### A chosen mean nearest-neighbour distance for SiO2 (P6_222), reached by varying the biaxial strain in the (0001) plane

The aim is to find the biaxial strain in the (0001) plane at which SiO2 (P6_222) has a mean nearest-neighbour distance of 1.6235 Å, to within 0.0004 Å. The runs use PBE+D3(BJ) in SIESTA 5.4.2. The choice is limited to -2, -1, 0, +1 and +2 %. Settings in between can't be run.

A first run at 0 % comes out at 1.6247 Å.

We are too high at the moment. Since stretching a crystal usually moves its atoms apart, -1 % is the sensible next step. It comes out at 1.6225 Å. This search comes up empty. The results for -1 % and 0 %, which are next to each other, bracket 1.6235 Å, but neither is within the tolerance. -1 % gets closest, at 1.6225 Å. A straight line between them crosses the target at roughly -0.5 %.